r2SCAN+D3(BJ) calculations in VASP are used to find the biaxial strain in the (0001) plane that gives GaSe (R3m) an in-plane stress of 2.263 GPa. A result within 0.300 GPa counts as a match. The settings that can be computed are -2, -1, +1 and +2 %.

The search starts at +1 %. The result there is 1.188 GPa. So far the result is too low. Since more stretching needs more tensile stress, the search moves to +2 %. The value there is 2.282 GPa. This is within the tolerance of the target. The search ends. By interpolation, exactly 2.263 GPa corresponds to about +1.98 %.